Search among crystals of space group Pmn2_1 for a set band gap

The aim is to find which of 9 crystals of space group Pmn2_1 has a band gap of 1.964 eV, to within 0.200 eV. The band gap is calculated for one candidate at a time with WC in ABINIT 10.8.3. The crystal structures were relaxed beforehand with PBEsol.

The mean atomic mass of each candidate is already known and is listed below.

```
candidate,mean atomic mass (u)
Mg2TeS,52.1
ScHO2,19.5
GaHO2,25.7
AlHO2,15.0
WSiC2,59.0
NbTeO,78.8
PtIrSi2,110.9
InHO2,37.0
Mg2TeSe,63.8
```

Among crystals of space group Pmn2_1, a higher mean atomic mass has mostly gone with a smaller band gap in earlier results. The search uses this to pick the next candidate. The first candidate is PtIrSi2, with a band gap of 0.000 eV. As the result is too low, the search moves to a lower mean atomic mass, choosing NbTeO (78.8 u). This gives 0.000 eV. Too low, so Mg2TeS is chosen next for its lower mean atomic mass of 52.1 u. Its result is 1.711 eV. Since this lies below the target, the next candidate is InHO2, with a lower mean atomic mass of 37.0 u. It gives 1.981 eV. This is the crystal that matches 1.964 eV, so the search finishes here.